To find where the uniaxial stress of MgZnO2 (P3m1) comes to −0.87 GPa, within 0.20 GPa, we vary the strain along [0001] under uniaxial stress and calculate each setting with PBEsol in VASP. We can compute the crystal only at -1.5, -0.75, +0.75 and +1.5 %.

We start at −1.5 % and obtain −1.48 GPa. The value so far is too low. Since more stretching needs more tensile stress, the next run moves to −0.75 %, which gives −0.79 GPa. That is within the tolerance, so the search stops here. Between the runs, an interpolation puts the exact target of −0.87 GPa at about −0.837 %.